This search goes through 12 crystals of three elements looking for a volume per atom of 20.68 Å³ (tolerance 0.70 Å³). Each candidate is calculated on its own, using rev-vdW-DF2 in VASP. Known mean atomic mass values for the candidates:

| candidate | structure | mean atomic mass (u) |
|---|---|---|
| ZrSO | P3m1 | 46.43 |
| CdPb2Br6 | P3m1 | 111.80 |
| BiSb3Se6 | R3m | 104.81 |
| B2SbN3 | Amm2 | 30.90 |
| NiPd3Te4 | R3m | 111.04 |
| GeSn3C2 | Imm2 | 75.46 |
| PtWSe4 | Pmn2_1 | 115.80 |
| NbVSe4 | R3m | 76.62 |
| MoSnO5 | P2_1/m | 42.09 |
| InB5N6 | Cm | 21.08 |
| Ga2AsN | Cm | 57.09 |
| Ge2Sn5C5 | P3m1 | 66.57 |

Earlier results for crystals of three elements show that those with a higher mean atomic mass mostly have a larger volume per atom, which helps pick the next candidate.

Starting with ZrSO: 17.10 Å³. That falls short. Trying a higher mean atomic mass with Ge2Sn5C5 (66.57 u) gives 16.84 Å³. The result for Ge2Sn5C5 goes against the guide, so there is more at play than mean atomic mass. We keep going. With the result below the target, the search moves to a higher mean atomic mass and takes NbVSe4 (76.62 u), which gives 20.54 Å³. That settles it: this is the crystal we were looking for.